At which biaxial strain in the (0001) plane does InBPN (P3m1) have a maximum zone-centre phonon frequency without LO shift of 947.6 cm⁻¹, within 1.0 cm⁻¹? Calculations with PBEsol in VASP 6.6.1 provide the answer. Runs exist for -2.4, -1.6, -0.8 and 0 % and for no other settings, so the question has to be answered on this grid.

We start at 0 % and obtain 927.5 cm⁻¹. Since the first run, made at the end of the range, gave a value that was too low, every setting that could raise it lies on the same side. We take -1.6 % next and find 940.0 cm⁻¹. A straight line through the last two runs reaches the target at about -2.57 %. The nearest setting available is -2.4 %, which gives 947.4 cm⁻¹. This agrees with the target within the tolerance, which concludes the search.